Goal: find, among 14 crystals that contain lithium, a crystal with a density of 3.85 g/cm³, within 0.30 g/cm³. We run PBE in VASP on one candidate at a time. We already have the mean atomic mass for every candidate, listed below.

| candidate | structure | mean atomic mass (u) |
|---|---|---|
| LiCo3Pt | Pm-3m | 76 |
| LiTa4O | P4/mmm | 124 |
| LiRu3Os | P4mm | 100 |
| Li3H | Cu3Au type | 5 |
| Li6GeBr2 | P4/mmm | 30 |
| LiCl2 | P6/mmm | 26 |
| LiS2 | fluorite | 24 |
| LiY3 | P6/mmm | 68 |
| Li4TmGe | I4/mmm | 45 |
| Li3FeSb | Pm-3m | 40 |
| CsLi2 | P-6m2 | 49 |
| Li3Se2 | R-3m | 36 |
| Li2S | P1 | 15 |
| Sr4LiS2 | R-3m | 60 |

So to pick the next candidate, we lean on what earlier results show for crystals that contain lithium: those with a higher mean atomic mass mostly have a higher density.

1. We begin with LiCl2 and get a density of 1.82 g/cm³.
2. Too low. Next is CsLi2, whose mean atomic mass is higher at 49 u, and it gives 1.79 g/cm³.
3. So CsLi2 took us further from the target, even though mean atomic mass said otherwise. Mean atomic mass is only a rough guide, and the search continues. Since the result is below the target, we pick LiCo3Pt with its higher mean atomic mass of 76 u. That gives 6.65 g/cm³.
4. Fitting a straight line through the last two results, we'd want a mean atomic mass of roughly 60 u. Sr4LiS2 comes closest among the rest at 60 u. It gives 2.42 g/cm³.
5. From a straight line through the last two results, the target sits at about 65 u in mean atomic mass. Nearest of the remaining candidates is LiY3 (68 u), which gives 3.75 g/cm³.

This one meets the target of 3.85 g/cm³ within the tolerance, which makes it the crystal we were after.